PET-MAD-S 1.6 calculations in UPET 0.3.1 are used to identify, among 14 crystals that contain gallium, a crystal whose bulk modulus equals 72 GPa within 2 GPa. One candidate is calculated at a time. Earlier calculations provide the formation energy of every candidate, and these values are collected below.

| candidate | structure | formation energy (eV/atom) |
|---|---|---|
| Ga6Sb4AsP | Cm | -0.29 |
| Ga3In2P5 | R3m | -0.43 |
| Ga2In2Sb3As | Pmm2 | -0.25 |
| AlGa3Bi2SbP | Cm | -0.15 |
| GaAlP2 | P3m1 | -0.62 |
| GaIn2As2P | I-4m2 | -0.39 |
| AlGaAsN | Pc | -0.43 |
| Sc3GaC | Pm-3m | -0.82 |
| Al3Ga2As2P3 | Imm2 | -0.60 |
| AlGa4As5 | I-4m2 | -0.48 |
| AlGaAg2Te4 | I-4 | -0.40 |
| Ga2GeTe | I-42d | -0.25 |
| LaGa3Au | I-4m2 | -0.71 |
| YGa2 | P6/mmm | -0.78 |

For crystals that contain gallium, it is known from earlier results that the bulk modulus is mostly lower where the formation energy is higher. This relation is applied when candidates are chosen. AlGa3Bi2SbP is calculated first and gives 50 GPa. As the result is too low, AlGaAg2Te4 is calculated next, its formation energy of -0.40 eV/atom being lower. It yields 46 GPa. Contrary to expectation, the result for AlGaAg2Te4 departs further from the target. The formation energy thus provides only a partial guide, and the search goes on. A lower formation energy is sought next because the value is too low, and LaGa3Au, with a formation energy of -0.71 eV/atom, gives 81 GPa. A linear estimate from the last two results puts the target near a formation energy of -0.63 eV/atom. The nearest remaining candidate, GaAlP2, with -0.62 eV/atom, yields 81 GPa. The result lies above the target, and the next candidate is therefore Ga3In2P5, whose formation energy is higher at -0.43 eV/atom. A value of 72 GPa is obtained. The target of 72 GPa is thus met by this crystal, and no further candidates were examined.